Finding the strain along [0001] under uniaxial stress that gives Cu2Au (CdI2 type) a chosen mean nearest-neighbour distance

Using PET-OMAD-S in UPET, we look for the strain along [0001] under uniaxial stress at which Cu2Au (CdI2 type) has a mean nearest-neighbour distance of 2.5364 Å, give or take 0.0020 Å. Runs are limited to -3, -2, -1 and 0 %, and no other setting can be chosen.

We start at 0 % and obtain 2.5480 Å. The current value is too high. Since stretching a crystal usually moves its atoms apart, the next setting has to lie on the side that corrects this, which is -2 %. It gives 2.5242 Å. The linear estimate from the last two runs is about -1.0 %, so the next run is at -1 %, the nearest available setting. It gives 2.5360 Å. This meets the target within the tolerance, and the search is complete after three runs.